We search 10 crystals of space group R-3 for a minimum direct gap of 3.354 eV, allowing 0.040 eV either way. One candidate at a time, the minimum direct gap is calculated with PBE+U in SIESTA 5.4.2. All calculations start from crystal structures relaxed with PBEsol.

The following table gives the known mean atomic mass for every candidate.

| candidate | mean atomic mass (u) |
|---|---|
| AlCoO3 | 27 |
| Li2TaAsO6 | 37 |
| Ba2TaBiO6 | 76 |
| ZrCdO3 | 50 |
| Li2TaNbO6 | 38 |
| Ba2LaTaO6 | 69 |
| Li2TaSbO6 | 41 |
| Li2TaVO6 | 34 |
| CdTiO3 | 42 |
| TiMnO3 | 30 |

For crystals of space group R-3, earlier results point to a simple trend: the mean atomic mass and the minimum direct gap tend to rise together, so a higher mean atomic mass mostly means a larger minimum direct gap. That trend guides our choice. The first candidate is Ba2LaTaO6, and its minimum direct gap comes out at 3.776 eV. We are too high, which points to a crystal with a lower mean atomic mass. With 50 u, ZrCdO3 fits, and it gives 3.423 eV. From a straight line through the previous two results, the target should sit at a mean atomic mass near 46 u. The best match left is CdTiO3, whose mean atomic mass is 42 u, and it gives 3.338 eV. That makes this crystal the one we wanted, and the search is done.